To find the pressure for which the mean nearest-neighbour distance of FeSi (P2_13) equals 2.249 Å within 0.002 Å, we run a series of PBE calculations in VASP. The choice is restricted to the settings 0, 4, 8, 12 and 16 GPa, since runs are possible at these values only.

A first calculation at 0 GPa yields 2.277 Å. So far the value is too high. Since pressure usually brings the atoms closer together, the next run moves to the side that this points to, with 4 GPa, and gives 2.267 Å. A straight line through the last two runs reaches the target at about 11.2 GPa. The nearest available setting is 12 GPa, which gives 2.249 Å. Since this lies within the tolerance, no further runs are needed.

The table below lists all of these runs in the order in which they were made.

| pressure (GPa) | mean nearest-neighbour distance (Å) |
|---|---|
| 0 | 2.277 |
| 4 | 2.267 |
| 12 | 2.249 |